For WMo3Te2Se6 (P3m1), we are looking for the strain along [1-100] under uniaxial stress that gives an effective hole mass of 1.253 mₑ within 0.010 mₑ. Each run is a rev-vdW-DF2 calculation in Quantum ESPRESSO. For now, the set of settings we can run is limited to -2, -1, 0, +1 and +2 %.

Starting from +2 %, we get 1.080 mₑ.

A value that is too low from the very end of the range narrows things down to one side. Our next run therefore used +1 %, and it returned 1.128 mₑ.

A straight line through the last two runs reaches the target at about −1.6 %. The nearest setting we can use is −2 %, which gives 1.315 mₑ.

Drawing a straight line through the last two results puts the target near −1.0 %. We ran the closest available setting, −1 %, and got 1.249 mₑ.

With that inside the tolerance, we can stop. The search used four runs altogether.

The runs above are summed up in the table that follows, in the order we ran them.

| strain (%) | hole mass (mₑ) |
|---|---|
| 2 | 1.080 |
| 1 | 1.128 |
| −2 | 1.315 |
| −1 | 1.249 |